Finding the share of N replaced by C that gives Zr3HfN4 (Cmmm) a chosen density

For Zr3HfN4 (Cmmm), the question is at which share of N replaced by C the density reaches 8.06 g/cm³, within 0.04 g/cm³. Calculations with PBE in Quantum ESPRESSO answer it one run at a time. Only the following settings can be computed: 0, 25, 50, 75 and 100 %.

Starting at 25 %, the calculation returns 8.56 g/cm³. The value is above the target, but from one run we cannot yet tell which way the setting should change. A second run at 75 % gives 8.19 g/cm³.

Drawing a straight line through the two most recent results points to about 93 %. We take the closest setting, 100 %, and get 8.03 g/cm³. The target of 8.06 g/cm³ has now been reached closely enough, and the search finishes after three runs.